This section determines the strain along [001] under uniaxial stress required for Y2TaNbO8 (C2) to reach a volume per atom of 12.01 Å³ within 0.01 Å³. All runs were performed in the unnamed code at the PBEsol level. Of all conceivable settings, runs are possible only at -1.5, -0.75, 0, +0.75 and +1.5 %.

The first run, at 0 %, gave 12.07 Å³. It is known that stretching a crystal usually gives it more volume. Because the current value is too high, -1.5 % was chosen next, and it yielded 12.01 Å³. With this result inside the tolerance, the search was concluded after two runs.